This search addresses the biaxial strain in the (100) plane at which AlWO4 (C2/m) attains a density of 7.504 g/cm³ (tolerance 0.010 g/cm³), using VASP at the r2SCAN level. Runs could be performed at 0, +1, +2 and +3 % only.

At 0 %, a value of 7.655 g/cm³ is obtained. The value obtained so far was too high. Since stretching a crystal usually lowers its density, the search was moved to +1 %, where 7.580 g/cm³ was obtained. A linear estimate from the last two runs places the target near +2.0 %, so the closest available setting, +2 %, is used next and yields 7.505 g/cm³. The result falls within the tolerance, and the search was terminated at this point.